Question: at which thickness of a hydrogen-capped film with (110) faces does the band gap of GeSn (zinc blende) reach 0.80 eV, within 0.06 eV? Answered by calculations with PBE in VASP. Restriction: the setting is limited to 4.3, 6.5, 8.6 and 10.8 Å.

Starting at 8.6 Å: 0.53 eV.

The result falls short of the target. To find the direction, a second run is made at 6.5 Å, giving 0.84 eV.

This is close enough to the target, and the search ends here after two runs.